### Selecting among crystals of space group Cmcm by formation energy

This section follows a search through 11 crystals of space group Cmcm for a formation energy of −2.50 eV/atom, with a tolerance of 0.09 eV/atom, where each candidate was calculated in turn with PBEsol in the unnamed code.

Known from earlier work, the mean nearest-neighbour distance of each candidate appears in the table below.

```
candidate  mean nearest-neighbour distance (Å)
BiPO4                                     1.69
SrYCoO4                                   2.02
Ta2WC3                                    2.20
MgZr2O5                                   2.02
W3Mo                                      2.72
SrRuO3                                    2.09
SrNiS2O                                   2.20
NbC                                       2.17
SrPdS2O                                   2.23
Cs2PbO3                                   2.38
SrPtS2O                                   2.37
```

The choice of candidates was guided by a trend seen earlier for crystals of space group Cmcm: where the mean nearest-neighbour distance is larger, the formation energy is mostly higher as well.

The first candidate is SrPtS2O, whose formation energy comes out as −1.07 eV/atom.

To bring the value down, the search moves to a smaller mean nearest-neighbour distance and takes SrYCoO4 (2.02 Å), which gives −2.46 eV/atom.

The value is close enough to −2.50 eV/atom to identify this crystal as the one sought, after two runs.